Among 15 crystals that contain hafnium, I looked for one with a formation energy of -0.775 eV/atom, within 0.100 eV/atom. I calculated the formation energy with PBEsol in the unnamed plane-wave code, one candidate at a time.

Here are the candidates with their mean nearest-neighbour distance, as found in earlier calculations:

| candidate | mean nearest-neighbour distance (Å) |
|---|---|
| HfV3Co4 (Im-3m) | 2.5375 |
| Zr2HfN3 (Immm) | 2.2522 |
| HfNbN2 (Pmm2) | 2.2325 |
| HfTi2N3 (P-3m1) | 2.1431 |
| HfTaCu2 (P-6m2) | 2.7669 |
| Hf3Ti4TaSi8 (Pm) | 2.5051 |
| ZrHf3WMoN6 (R3) | 2.2175 |
| HfTiSi2 (P4/mmm) | 2.5902 |
| Sr2HfPbO6 (Fm-3m) | 2.2286 |
| HfTa2CrW2 (C2/m) | 2.6991 |
| BaLa2HfO6 (P4/mmm) | 2.3669 |
| HfTiNb2O8 (C222) | 2.0030 |
| HfTiNbN3 (Imm2) | 2.1582 |
| ZrHf3S8 (P2/m) | 2.4966 |
| Zr3HfN4 (Imm2) | 2.2610 |

In my earlier results for crystals that contain hafnium, those with a larger mean nearest-neighbour distance mostly also have a higher formation energy. I used this to guide the choice, but only within crystals that contain hafnium.

1. I started with Zr3HfN4, whose formation energy came out as -1.879 eV/atom.
2. The value lies below the target, so I went on to Hf3Ti4TaSi8, whose mean nearest-neighbour distance is larger (2.5051 Å). It gave -0.823 eV/atom.

That matches the target of -0.775 eV/atom within the tolerance, which makes this crystal the one sought. The search took two runs.